# Finding the pressure that gives BaTi2PbO6 (Amm2) its wanted minimum direct gap

At which pressure does the minimum direct gap of BaTi2PbO6 (Amm2) reach 1.99 eV, within 0.03 eV? Calculations with PBEsol in PySCF answer this. Only the settings 0, 5, 10 and 20 GPa are available for a run, and the search stays within them.

We start at 0 GPa and obtain 2.31 eV. The search starts at the end of the available range, but the value there is too high. As a result, every remaining candidate lies on one side, and 10 GPa comes next. It yields 1.90 eV. Between 0 GPa and 10 GPa the value crosses the target, so we calculate at 5 GPa next and find 2.07 eV. The target of 1.99 eV lies between the results for 5 GPa and 10 GPa, two neighbouring settings, but neither result falls within the tolerance. The closest is 5 GPa, with 2.07 eV. A straight line between the two results reaches the target at about 7.4 GPa.